## Screening crystals with the half-Heusler structure for a target Young's modulus

The question was which of 14 crystals with the half-Heusler structure had a Young's modulus of 150.09 GPa, within 5.00 GPa. I calculated the Young's modulus for one candidate at a time with PET-MAD-S 1.6 in UPET 0.3.1. Earlier calculations had given the formation energy for every candidate, listed below.

```
candidate  formation energy (eV/atom)
InPtSn                        -0.5692
YCdPd                         -0.5645
InIrAs                        -0.1407
HfNF                          -2.5980
LiZnP                         -0.6690
ScAuGe                        -0.7551
NaBeAs                        -0.2185
AlCuRu                         0.2172
CaHgBi                        -0.5257
InIrBi                        -0.1212
LiScSn                        -0.3973
ScAuSn                        -0.8392
HfPtGe                        -1.0602
HfRuTe                        -0.6771
```

Earlier results for crystals with the half-Heusler structure showed that those with a higher formation energy mostly had a lower Young's modulus, so I used that to guide the choice.

The search began with NaBeAs, for which I got 76.64 GPa. Since the value was too low, I went for HfPtGe, with a lower formation energy of -1.0602 eV/atom. It came out at 147.34 GPa. That was within the tolerance of the target, so this crystal was the one I was looking for.